Shear strain between [11-20] and [1-100] required for a given mean nearest-neighbour distance of Ti2W2SiC3 (P-3m1)

Calculations with r2SCAN in VASP 6.6.1 determine which shear strain between [11-20] and [1-100] brings the mean nearest-neighbour distance of Ti2W2SiC3 (P-3m1) to 2.181 Å, within 0.001 Å. The settings at which a run can be performed are 0, +1.2, +2.4 and +3.6 %, and no intermediate values are available.

The search starts at 0 %, which gives 2.195 Å. The first run used the outermost setting and gave a value that is too high. Only settings on one side remain, so the next run uses +1.2 %. It gives 2.189 Å. By a linear estimate through the last two points, the target lies at about +2.8 %. The next run uses +2.4 % and yields 2.183 Å. Still short of the target, so the setting is pushed further to +3.6 %. Result: 2.178 Å. Final state of the search: no setting within the tolerance. The results for the neighbouring settings +2.4 % and +3.6 % enclose 2.181 Å. Of the two, +2.4 % comes closest, at 2.183 Å. The straight-line estimate for reaching the target is about +2.9 %.